The share of Co replaced by Hf that gives Co (fcc) a chosen maximum atomic spin moment

At which share of Co replaced by Hf does the maximum atomic spin moment of Co (fcc) reach 1.83 μB? A deviation of 0.01 μB is allowed. The runs use v2-sregTM in VASP. A separate method was used for the structures. They were relaxed with r2SCAN first. The settings at which a calculation may be performed are restricted to 0, 3.7, 6.25 and 12.5 %.

The first result is 1.89 μB. It comes from the run at 6.25 %. This is too high. One run does not show which way to go. So the second run is at 3.7 %. It gives 1.83 μB. This is within the tolerance. The search ends here.